Question: which of the 9 nitrogen interstitials reaches a defect formation energy of −1.051 eV, within 0.200 eV? It is answered by calculating one candidate at a time with r2SCAN in the unnamed code.

From earlier calculations, the candidates have the maximum shifts of a host atom shown in the table.

| candidate | crystal structure | defect | max. shift of a host atom (Å) |
|---|---|---|---|
| Li2PNO2 | Cmc2_1 | N interstitial, cell of 49 atoms | 0.78 |
| Mo | bcc | N interstitial, cell of 33 atoms | 0.35 |
| Ba5Si3 | P4/ncc | N interstitial, cell of 33 atoms | 0.49 |
| ThLuAl6 | P-6m2 | N interstitial, cell of 25 atoms | 0.16 |
| HfB2 | P6/mmm | N interstitial, cell of 55 atoms | 0.46 |
| MoC | WC type | N interstitial, cell of 37 atoms | 0.61 |
| NiSi | P2_13 | N interstitial, cell of 33 atoms | 0.56 |
| ZrRe2 | P6_3/mmc | N interstitial, cell of 37 atoms | 0.28 |
| Sc3GeN2 | P6_3/mmc | N interstitial, cell of 37 atoms | 0.18 |

Since earlier results for nitrogen interstitials mostly pair a larger maximum shift of a host atom with a higher defect formation energy, this trend directs the search.

Candidate one, the N interstitial in HfB2, has a defect formation energy of 3.951 eV. The result lies above the target, so the N interstitial in ThLuAl6, whose maximum shift of a host atom is smaller at 0.16 Å, is tried. It gives −0.872 eV. Since this result meets the target within the tolerance, this crystal is the answer.